## Target mean nearest-neighbour distance for SnO (single layer): search over biaxial strain in its plane

At which biaxial strain in its plane does the mean nearest-neighbour distance of SnO (single layer) come to 2.2180 Å, within 0.0020 Å? Calculations with LDA in CP2K 2026.2 are used to answer this. Calculations are available only at the following settings: 0, +1, +2 and +4 %.

Starting at +2 %, the calculation returns 2.2278 Å. It is known that stretching a crystal usually moves its atoms apart. As the value was too high, the search moved to 0 %, and the result was 2.2078 Å. Linear estimation from the last two runs places the target near +1.0 %. The closest available setting, +1 %, gives 2.2178 Å. The deviation from the target is within the tolerance. The search therefore ends.